We want to find the strain along [0001] under uniaxial stress at which Nb7Co6 (R-3m) has a uniaxial stress of -3.2 GPa, give or take 0.3 GPa. The runs use PBEsol in VASP. We can run the calculation at -1, -0.5, +0.5 and +1 %, and at no other setting.

At -0.5 %, the first calculation gives -1.5 GPa. The result so far is too high, and more stretching needs more tensile stress. On that basis the search continues with -1 %, which returns -3.0 GPa. That is close enough to the target of -3.2 GPa, and the search stops after two runs.